This search covers 8 films with (010) faces. It seeks an electron affinity of 2.30 eV (tolerance 0.10 eV) and calculates it with LAK in VASP for one candidate at a time. All crystal structures had first been relaxed with PBE.

For each candidate, the band gap from earlier calculations is as follows.

```json
[
  {"candidate": "MgSiN2(010)", "crystal structure": "Pna2_1", "film": "13.0 Å", "band gap (eV)": 3.5},
  {"candidate": "Lu2YSc3In3N9(010)", "crystal structure": "–", "film": "7 Å, Lu at the surface", "band gap (eV)": 1.7},
  {"candidate": "ZrHfO4(010)", "crystal structure": "P2_1/m", "film": "3.6 Å", "band gap (eV)": 4.2},
  {"candidate": "Al2GaAs2P(010)", "crystal structure": "Imm2", "film": "6.0 Å", "band gap (eV)": 1.0},
  {"candidate": "Al2Ga2InAs5(010)", "crystal structure": "Cm", "film": "8.2 Å", "band gap (eV)": 1.6},
  {"candidate": "CaMgC4(010)", "crystal structure": "Cm", "film": "7.4 Å", "band gap (eV)": 3.3},
  {"candidate": "AlGaIn2As4(010)", "crystal structure": "Cm", "film": "10.5 Å", "band gap (eV)": 1.4},
  {"candidate": "SiGeO4(010)", "crystal structure": "Cmmm", "film": "15.5 Å", "band gap (eV)": 2.8}
]
```

Earlier results show a pattern for films with (010) faces. Those with a larger band gap mostly have a smaller electron affinity, which guides the next pick. For Al2GaAs2P(010), the first candidate, the result is 4.73 eV. Too high. Next comes CaMgC4(010), with a larger band gap of 3.3 eV, giving 2.97 eV. A straight line through the last two results puts the target at a band gap of about 4.2 eV. Of those left, ZrHfO4(010) comes nearest (4.2 eV) and gives 2.34 eV. That matches the target of 2.30 eV, so this is the crystal sought. The search ends after three runs.